This search goes through 12 crystals that contain aluminium, calculating the maximum zone-centre phonon frequency without LO shift of each in turn with PBE in the unnamed code, until one reaches 419.6 cm⁻¹ within 20.0 cm⁻¹.

The mean nearest-neighbour distance of each candidate is known from earlier calculations, as listed below.

| candidate | mean nearest-neighbour distance (Å) |
|---|---|
| Sc4AlN5 (C2/m) | 2.1873 |
| MgAl2As2 (R-3m) | 2.5833 |
| Sc3AlGa2N6 (Cm) | 1.9873 |
| AlRu (CsCl type) | 2.6013 |
| Al2GaSb2As (P3m1) | 2.5853 |
| La2AlRuO6 (I4/m) | 2.0369 |
| LuScAl2O6 (P2_1/c) | 1.8584 |
| ScAl3Ga2N6 (P3m1) | 1.9338 |
| AlInAs2 (R3m) | 2.5259 |
| AlInO3 (R3c) | 1.9503 |
| AlP (zinc blende) | 2.3849 |
| YAlO3 (I4/mcm) | 1.9791 |

For crystals that contain aluminium, a larger mean nearest-neighbour distance has mostly gone with a lower maximum zone-centre phonon frequency without LO shift in earlier results. The choice is guided by that.

For YAlO3, the first candidate, the maximum zone-centre phonon frequency without LO shift is 766.1 cm⁻¹. With the value too high, AlInAs2 is tried next for its larger mean nearest-neighbour distance of 2.5259 Å. Result: 337.9 cm⁻¹. From the last two results, a straight line points to a mean nearest-neighbour distance near 2.4216 Å. Running AlP, at 2.3849 Å, gives 426.5 cm⁻¹. With a result matching 419.6 cm⁻¹, this crystal is the one looked for. It took three runs.